Target: a surface energy of 0.735 J/m², within 0.040 J/m². The candidates are 12 films that contain tin. Their surface energy is calculated one by one with PBEsol in VASP. The table below shows the mean nearest-neighbour distance for each candidate. These values come from earlier calculations.

| candidate | crystal structure | film | mean nearest-neighbour distance (Å) |
|---|---|---|---|
| In2AuSn2(010) | Fmm2 | 4.9 Å | 2.966 |
| HfSnSe4(001) | I4_1/a | 13.7 Å | 2.622 |
| NaSnN(11-20) | P6_3mc | 8.3 Å | 2.188 |
| Ni3Sn2Bi2(001) | C2/m | 15.6 Å | 2.587 |
| GeSnO4(010) | Cmmm | 9.8 Å | 1.935 |
| IrSn4(001) | Ccce | 9.5 Å | 2.643 |
| ZnSnTeC(11-20) | R3m | 7.6 Å | 2.171 |
| Si2GeSn(010) | Cm | 10.3 Å | 2.527 |
| SnPb4Se5(110) | I4/mmm | 9.1 Å | 2.956 |
| CdSnTeSe(11-20) | R3m | 6.4 Å | 2.723 |
| ZnIrRuSn(110) | P4mm | 4.4 Å | 2.600 |
| SnP(110) | I4mm | 5.4 Å | 2.637 |

Earlier results for films that contain tin show a trend. Those with a larger mean nearest-neighbour distance mostly have a lower surface energy. This guides the choice. The rule applies only to films that contain tin.

The opening candidate is CdSnTeSe(11-20), with a result of 0.280 J/m². The value falls short. A smaller mean nearest-neighbour distance should help. Si2GeSn(010) has 2.527 Å and gives 0.727 J/m². This crystal is the one sought. The search ends.